**Screening crystals that contain hafnium for a chosen formation energy**

The task is to find which of 8 crystals that contain hafnium has a formation energy of -3.38 eV/atom, within 0.10 eV/atom. The formation energy is calculated one candidate at a time with PBEsol in VASP 6.6.1. For each candidate, the mean atomic mass is already known, as listed below.

| candidate | structure | mean atomic mass (u) |
|---|---|---|
| KYHf2O6 | Amm2 | 58.1 |
| HfTi2W3N6 | P3m1 | 75.8 |
| Sr4Zr3HfO12 | P4/m | 49.7 |
| HfNb3N4 | R-3m | 64.2 |
| HfW3N4 | C2/m | 98.3 |
| KEuHfMoO6 | F-43m | 56.1 |
| HfW2 | cubic Laves | 182.1 |
| LiHfPd2 | Heusler | 99.6 |

A helpful pattern from earlier work on crystals that contain hafnium is that those with a higher mean atomic mass mostly have a higher formation energy. We can use that to decide which candidate to try.

The search begins with HfW3N4. Its formation energy is -0.72 eV/atom. This is more than the target, which points toward a lower mean atomic mass. Sr4Zr3HfO12, with 49.7 u, gives -3.43 eV/atom. That is close enough to -3.38 eV/atom, so the search stops with this crystal.